## The minimum direct gap of films with (11-20) faces and the search for a target value

The aim is to find, among 11 films with (11-20) faces, a crystal whose minimum direct gap is 0.68 eV within 0.09 eV. Each candidate is calculated in turn with PBEsol in VASP 6.6.1. Each candidate's mean nearest-neighbour distance is known from earlier calculations and appears in the following table.

\begin{tabular}{lrrr}
\hline
candidate & crystal structure & film & mean nearest-neighbour distance (Å) \\
\hline
AlN(11-20) & wurtzite & 6.2 Å & 1.823 \\
NaSbO3(11-20) & R-3 & 8.0 Å & 2.024 \\
MgZn3Se2S2(11-20) & P3m1 & 3.9 Å & 2.310 \\
Cd2Pb3Te4Se(11-20) & R-3m & 6.6 Å & 2.855 \\
ZnSiN2(11-20) & R-3m & 5.6 Å & 1.828 \\
AlGaIn3As5(11-20) & R3m & 4.2 Å & 2.483 \\
AlBSb2(11-20) & R3m & 4.0 Å & 2.308 \\
Ca2IN(11-20) & R-3m & 3.8 Å & 2.464 \\
MgSiO3(11-20) & R3c & 7.3 Å & 1.737 \\
GaIn4As2P3(11-20) & R3m & 6.2 Å & 2.508 \\
Al2CO(11-20) & P-6m2 & 5.2 Å & 1.934 \\
\hline
\end{tabular}

Earlier results for films with (11-20) faces show that those with a larger mean nearest-neighbour distance mostly have a smaller minimum direct gap, and this guides the choice. First up is AlGaIn3As5(11-20), with a result of 1.73 eV. Since the value is too high, Cd2Pb3Te4Se(11-20) follows, with its larger mean nearest-neighbour distance of 2.855 Å. The result is 0.31 eV. The value falls short, so the next candidate has a smaller mean nearest-neighbour distance: GaIn4As2P3(11-20) (2.508 Å), giving 0.68 eV. This crystal meets the target within the tolerance, which ends the search.